Which of 11 crystals with the spinel structure has a maximum atomic spin moment of 2.84 μB, within 0.10 μB? The maximum atomic spin moment is calculated for one candidate at a time with r2SCAN in the unnamed code. Earlier calculations provide the volume per atom for all candidates, shown in the table.

| candidate | volume per atom (Å³) |
|---|---|
| Cu2SnO4 | 11.3 |
| In2CuO4 | 12.7 |
| ZnCr2S4 | 17.9 |
| Ga2CuO4 | 10.3 |
| Cr2FeTe4 | 26.1 |
| MnIn2O4 | 13.2 |
| In2NiO4 | 12.6 |
| Cr2FeS4 | 17.6 |
| AlCo2O4 | 9.8 |
| Cr2FeSe4 | 20.7 |
| Cr2FeO4 | 10.4 |

In earlier results for crystals with the spinel structure, volume per atom and maximum atomic spin moment have mostly risen together, a larger volume per atom going with a larger maximum atomic spin moment. This helps decide which candidate to try. The first candidate is In2CuO4, with a maximum atomic spin moment of 0.64 μB. To bring the value up, a crystal with a larger volume per atom is chosen: Cr2FeSe4, at 20.7 Å³. It gives 3.34 μB. A linear estimate places the target at a volume per atom of about 19.2 Å³. The nearest candidate still available is ZnCr2S4, with 17.9 Å³, and its result is 2.77 μB. With this result the target is met, and the search among the crystals is complete.